### Among crystals of space group Cmc2_1: finding a crystal with a given Young's modulus

The task was to find a crystal with a Young's modulus of 82.8 GPa, within 5.0 GPa, among 10 crystals of space group Cmc2_1. Calculations used SevenNet-l3i5 in SevenNet, one crystal after another.

The mean nearest-neighbour distance of every candidate was already known from earlier calculations. Here they are.

| candidate | mean nearest-neighbour distance (Å) |
|---|---|
| InB2N3 | 1.6685 |
| MoP2 | 2.2762 |
| Ag2SiSe3 | 2.4027 |
| Li4ZrS3O | 2.1821 |
| BaSrCuP2 | 2.6526 |
| Na2SiO3 | 1.8632 |
| La2SeSO2 | 2.3497 |
| SiAs2O5 | 1.7368 |
| Si2As2O | 1.9744 |
| Si5Sn | 2.4034 |

Earlier results for crystals of space group Cmc2_1 showed a pattern. Those with a larger mean nearest-neighbour distance mostly had a lower Young's modulus. This guided the choice.

1. We started with Si2As2O. It gave 55.7 GPa.
2. The value fell short, so we moved to a smaller mean nearest-neighbour distance. Na2SiO3, at 1.8632 Å, gave 86.1 GPa.

Na2SiO3 met the target with 86.1 GPa. We stopped after two runs.